Finding the pressure that gives SrCaO2 (R-3m) a target minimum optical phonon frequency

At what pressure does the minimum optical phonon frequency of SrCaO2 (R-3m) come to 153.66 cm⁻¹, within 1.00 cm⁻¹? To find out, we ran r2SCAN calculations in the unnamed code at several settings. Because runs can only be done at 0, 2, 4 and 6 GPa, the question has to be settled at one of these settings.

At 4 GPa, the first calculation yields 150.95 cm⁻¹. Since the value is too low and one point alone gives no direction, we try 0 GPa next, which yields 140.22 cm⁻¹. The last step went the wrong way, so the next run is on the other side, at 6 GPa. It gives 155.73 cm⁻¹. No available setting gives a result within the tolerance. The target, 153.66 cm⁻¹, falls between what 4 GPa and 6 GPa produce, and these two are neighbours in the range. Of them, 6 GPa comes closest at 155.73 cm⁻¹. Interpolating linearly between the two results puts the target at roughly 5.1 GPa.